Among 10 crystals that contain silicon, we look for a band gap of 0.8 eV, allowing 0.2 eV. Candidates are calculated one after another with LAK in VASP 6.6.1. We used structures previously relaxed at the PBEsol level. The candidates and their known mean atomic mass are as follows.

| candidate | mean atomic mass (u) |
|---|---|
| Zr2SiGeO8 (I-4) | 34.26 |
| SiGeN2O (Cc) | 28.95 |
| Zr2TiNbSi4 (Pmm2) | 54.45 |
| HfCoNi2Si4 (Pm) | 58.39 |
| Si5Ge5SnC (Cm) | 52.86 |
| Zr5Si3 (P6_3/mcm) | 67.55 |
| TiSi2 (Cmcm) | 34.68 |
| MnW2Si (Heusler) | 112.68 |
| Hf3SiGe2N8 (Pm) | 58.63 |
| Mg2SiO4 (spinel) | 20.10 |

Among crystals that contain silicon, a higher mean atomic mass has mostly gone with a smaller band gap in earlier results. We use this to pick candidates.

We start with Zr2TiNbSi4, which gives 0.0 eV.

The value is too low, and Si5Ge5SnC, having a lower mean atomic mass of 52.86 u, is therefore examined. It gives 0.7 eV.

That matches the target of 0.8 eV, so this is the crystal sought.